At which pressure does the effective electron mass of Se2C (Pa-3) reach 1.57 mₑ, within 0.01 mₑ? Calculations with HSEsol in the unnamed plane-wave code are used to find it. The crystal structures had been relaxed beforehand with r2SCAN+rVV10. The available settings are 0, 0.5, 1, 1.5 and 2 GPa, and runs at any other setting are not possible.

A first calculation at 1.5 GPa yields 1.33 mₑ. Since one run cannot show the direction, and the value is below the target, the next run is at 0.5 GPa. It yields 1.46 mₑ. From the last two runs, a linear estimate gives roughly -0.35 GPa. The closest setting that can be used is 0 GPa. It yields 1.57 mₑ. This is within the tolerance, and the search ends after three runs.